Finding the biaxial strain in the (001) plane that gives YSc2InN4 (Pmm2) a target density

The aim is to find the biaxial strain in the (001) plane that brings the density of YSc2InN4 (Pmm2) to 5.58 g/cm³, within 0.02 g/cm³. Each run is an r2SCAN calculation in VASP 6.6.1. For reference, the available settings are -2, -1, 0, +1 and +2 %, and no others.

We begin at 0 %, which gives 5.76 g/cm³.

A value that is too high calls for a change of setting, and stretching a crystal usually lowers its density. The next choice is +2 %, with a result of 5.59 g/cm³. With this, the target of 5.58 g/cm³ is reached within the tolerance, and no further runs are needed.